We're looking among 11 crystals that contain tin for one with a minimum direct gap of 0.65 eV, give or take 0.07 eV. Each candidate is calculated with PBEsol in SIESTA 5.4.2, one after the other. So before starting, here is the mean nearest-neighbour distance of each candidate, as found in earlier calculations.

\begin{tabular}{lr}
\hline
candidate & mean nearest-neighbour distance (Å) \\
\hline
Mg2ZnSnO4 (I4mm) & 2.0800 \\
SnS2 (Fd-3m) & 2.5913 \\
MgSnSeS (R3m) & 2.7620 \\
NaSnP (P6\_3mc) & 2.7322 \\
Ge4Sn4Te7Se (Cm) & 2.8919 \\
WSnO5 (Cc) & 1.8871 \\
MgSi2SnO7 (C2) & 1.7179 \\
Hf2GeSnO8 (Cmm2) & 1.9923 \\
WSnO5 (Pmm2) & 1.9023 \\
Si2Ge2Sn (Cm) & 2.4402 \\
K2SnF4 (I4/mmm) & 2.3668 \\
\hline
\end{tabular}

So for crystals that contain tin, the earlier results suggest a rule: when the mean nearest-neighbour distance is larger, the minimum direct gap is mostly smaller. We use that to pick candidates.

So we try MgSi2SnO7 first, and the minimum direct gap is 3.09 eV. Too high. We go to a larger mean nearest-neighbour distance and take MgSnSeS, whose mean nearest-neighbour distance is 2.7620 Å. That gives 0.69 eV. This is close enough to the target of 0.65 eV, so the search can stop with this crystal.